The question here is which biaxial strain in the (0001) plane brings the minimum direct gap of ScInN2 (R-3m) to 2.22 eV, within 0.01 eV. We answer it with PW91 calculations in SIESTA 5.4.2. The choice is limited to the settings that can actually be calculated, namely -1.6, -0.8, 0, +0.8 and +1.6 %.

At 0 %, the first calculation comes out at 2.18 eV.

Since the result falls short and one run says nothing about the direction, we try -1.6 %, which gives 2.22 eV. This meets the target of 2.22 eV within the tolerance, so no further runs are needed. In all, the search took two runs.